This page tracks a search for the shear strain between [0001] and [1-100] that brings the mean nearest-neighbour distance of Co3PtSi4 (R3) to 2.346 Å within 0.001 Å, with each run done in GPAW at the PBEsol level. Runs are only possible at the following settings: 0, +1.2, +2.4 and +3.6 %.

The search begins at 0 %, where the value is 2.350 Å.

The first run used the setting at the very end of the range, and its result came out too high. That leaves only the settings on one side of it, so the next run used +1.2 %, which gave 2.346 Å.

This meets the tolerance, and the search is finished.